### ZnSe (zinc blende): setting the mean nearest-neighbour distance by biaxial strain in the (110) plane

At which biaxial strain in the (110) plane does the mean nearest-neighbour distance of ZnSe (zinc blende) reach 2.456 Å, within 0.001 Å? Calculations with WC in GPAW 26.7.0 answer this. Sampling is restricted to 0, +1, +2 and +3 %, with nothing in between.

Starting at 0 % yields 2.438 Å. The value so far is too low. Since stretching a crystal usually moves its atoms apart, the next run moves to +2 %, which gives 2.450 Å. Drawing a straight line through the last two points puts the target near +3.0 %, so +3 % comes next and gives 2.456 Å. This falls within the tolerance, so the search for 2.456 Å ends with three runs.